# Finding the thickness of a film with (001) faces that gives BaSi (Cmcm) a chosen density of states near the Fermi level

For BaSi (Cmcm), the question is at which thickness of a film with (001) faces the density of states near the Fermi level reaches 0.772 states/eV per atom, within 0.020 states/eV per atom. Calculations with PBEsol in GPAW answer it one run at a time. It helps to keep in mind that the calculations cover just 4.1, 6.1, 8.2 and 10.2 Å, and nothing beyond these settings.

The first run, at 4.1 Å, gives 1.135 states/eV per atom. The first run already used a setting at one end of the available range, and its result came out too high. That leaves only settings on one side to try, so the next run uses 8.2 Å. It gives 0.887 states/eV per atom.

That was a move in the right direction, though it fell short. Going further, to 10.2 Å, gives 0.781 states/eV per atom. The value now falls within the accepted range around the target, so the search is complete after three runs.